At which pressure does the density of LaIrGe3 (I4mm) reach 9.13 g/cm³, within 0.02 g/cm³? To answer this, we ran PBE calculations in the unnamed plane-wave code. The available runs cover 0, 2, 4 and 6 GPa, and nothing in between or beyond.

Starting at 4 GPa, we get 9.28 g/cm³. So far the result is too high. We know that pressure raises the density, so the search moves to 0 GPa. That run gives 8.95 g/cm³. Drawing a straight line through the last two results puts the target near 2.2 GPa. The nearest setting we can use is 2 GPa, with a result of 9.12 g/cm³. That is within the tolerance, so the search stops here.